## Pressure needed for a given density in Si3GeC2 (C222)

For Si3GeC2 (C222), the pressure is sought at which the density comes to 3.91 g/cm³ (within 0.01 g/cm³). The runs use PBEsol in GPAW. Only the settings 0, 3, 6 and 9 GPa are available for runs.

The search starts at 0 GPa, which gives 3.76 g/cm³.

The result so far is too low. As pressure raises the density, the search moves to 6 GPa, which yields 3.90 g/cm³.

That is within the tolerance. The search stops here, after two runs.